For BiI3 (R-3) I look for the share of Bi replaced by Sb that brings the lattice parameter c to 20.5494 Å within 0.0070 Å. The runs are PET-OMat-S+D3(BJ) calculations done in UPET 0.3.1. I can only run calculations at the following settings: 0, 25, 50, 75 and 100 %.

At 75 % the result is 20.5820 Å. That is too high, and one run does not show which way to go, so I make a second run at 100 %. It gives 20.5474 Å. This result lies close enough to 20.5494 Å, and the search ends after two runs. The runs, interpolated, place the exact value 20.5494 Å near 98.6 %.